### Determination of the share of Se replaced by I that gives MgSe (zinc blende) the required lattice parameter a

At which share of Se replaced by I does MgSe (zinc blende) attain a lattice parameter a of 6.038 Å, within a tolerance of 0.004 Å? Calculations with SevenNet-l3i5 in SevenNet are used to answer this. Runs can be carried out at 0, 3.7, 6.25 and 12.5 % only.

An initial calculation at 3.7 % yields 6.021 Å. Being below the target, this result calls for a second run to show the direction of change. At 6.25 %, the value is 6.036 Å. The result matches the target within the tolerance, and the workflow stops after two runs.